For CdS (zinc blende), which biaxial strain in the (001) plane gives a minimum direct gap of 0.927 eV within 0.010 eV? Calculations with PBEsol in VASP decide. Restriction: the setting is limited to 0, +1.5, +3 and +4.5 %.

Run 1 (+4.5 %): 0.776 eV.

The starting setting was at one end of the range, and it fell short. Hence only settings on the opposite side are left, and +3 % is tried next, giving 0.845 eV.

A straight line through the last two runs reaches the target at about +1.2 %. The nearest available setting is +1.5 %, which gives 0.921 eV.

That meets the target of 0.927 eV within the tolerance, so no further run is needed.

Each run described above appears below, listed in the order it was made.

```
strain (%)  minimum direct gap (eV)
4.5                           0.776
3                             0.845
1.5                           0.921
```